Among 8 crystals of space group P4/nmm that contain fluorine, the search is for a crystal with a band gap of 4.620 eV, allowing 0.200 eV. Each candidate's band gap is computed in turn with LDA (VWN) in FLEUR. All structures entered the calculations already relaxed, the relaxation having been done with PBEsol.

The table below gives the known mean atomic mass of every candidate.

```
candidate  mean atomic mass (u)
BaIF                         94
BaCuSF                       63
SrIF                         78
BaAgSF                       74
PbBrF                       102
SrBrF                        62
SrClF                        47
CaClF                        32
```

Among crystals of space group P4/nmm that contain fluorine, previous calculations indicate that a higher mean atomic mass usually goes with a smaller band gap. This trend informs which candidate to examine next.

The search starts with SrClF, which gives 5.590 eV. The last result lies above the target, which points to a crystal with a higher mean atomic mass. SrBrF, at 62 u, produces 4.926 eV. The target should lie near a mean atomic mass of 69 u, by a straight line through the last two results. BaAgSF has 74 u, the nearest value left. The calculation gives 1.377 eV. Linear estimation gives a mean atomic mass of about 63 u for the target. Among the candidates left, BaCuSF lies nearest at 63 u, and its result is 1.460 eV. No crystal emerged from this search. According to the results and the rule that steered it, the crystal in question ought to have a mean atomic mass of between 62 u and 63 u, but none of the candidates still untried lies there. The nearest value, 4.926 eV, belonged to SrBrF.